Finding the biaxial strain in its plane that gives Bi2S3 (single layer) the right minimum direct gap

Calculations with PBEsol in VASP are used to track down the biaxial strain in its plane at which the minimum direct gap of Bi2S3 (single layer) comes to 1.36 eV, allowing a margin of 0.01 eV. Runs are available at 0, +1.2, +2.4 and +3.6 % and at no other settings.

A first calculation at +3.6 % yields 1.26 eV.

Since the opening run was already at an extreme setting and fell short, the search could only move in one direction from there. It turned next to +1.2 %, which yields 1.37 eV. This is within the tolerance of the target value, so no further runs are needed.